Among 10 crystals that contain selenium, we seek one whose formation energy is -0.76 eV/atom, within 0.02 eV/atom. Calculations with r2SCAN+rVV10+SOC in the unnamed plane-wave code check the candidates one at a time.

Past calculations have worked out the volume per atom for each of these crystals. The table below collects them.

| candidate | structure | volume per atom (Å³) |
|---|---|---|
| Cd3Te2Se | I-4m2 | 32.42 |
| InBiTe2Se | R3m | 30.99 |
| MoSe2 | P6_3/mmc | 20.65 |
| Cd2TeSe | P-4m2 | 31.39 |
| Ga3InSe4 | P3m1 | 25.65 |
| PbSe | Cmcm | 28.36 |
| Cd2TeSe | P3m1 | 31.42 |
| PbSe | rock salt | 28.72 |
| MoSe2 | R3m | 20.64 |
| Hg3PbSe4 | P-43m | 31.10 |

For crystals that contain selenium, earlier results point one way. When the volume per atom is larger, the formation energy is mostly higher too. That helps decide which candidate to try.

We start with PbSe (rock salt). The result is -0.57 eV/atom.

That is too high. So the next crystal should have a smaller volume per atom. We pick Ga3InSe4, with 25.65 Å³. It gives -0.65 eV/atom.

A straight line through the last two results puts the target at a volume per atom of about 21.43 Å³. Of the crystals left, MoSe2 (P6_3/mmc) comes closest, at 20.65 Å³. It gives -0.75 eV/atom.

The result is within the tolerance of the target value. This crystal is the answer.